The aim is to find, among 10 crystals of space group Fm-3m that contain chlorine, a crystal with a band gap of 2.227 eV, accepted within 0.100 eV. Each candidate is calculated separately with PBE, using CP2K. The table below lists the formation energy of each candidate, taken from earlier calculations.

| candidate | formation energy (eV/atom) |
|---|---|
| K6CdCl8 | -1.875 |
| K2ReCl6 | -1.377 |
| RbK2SbCl6 | -1.514 |
| K2AlAgCl6 | -1.562 |
| Na3YCl6 | -1.951 |
| Cs2AgSbCl6 | -1.349 |
| Li6CdCl8 | -1.727 |
| Na6CdCl8 | -1.733 |
| Cs2NaLaCl6 | -2.234 |
| Cs2RbLaCl6 | -2.232 |

Previous results for crystals of space group Fm-3m that contain chlorine point to a common trend, in which candidates with a higher formation energy mostly have a smaller band gap. This trend is used to pick the next candidate. The first crystal to be calculated is K2ReCl6, and the result is 1.129 eV. The last result falls short of the target, so K2AlAgCl6 is calculated next, with a lower formation energy of -1.562 eV/atom. It gives 2.208 eV. That meets the target of 2.227 eV within the tolerance, and the search stops after two runs.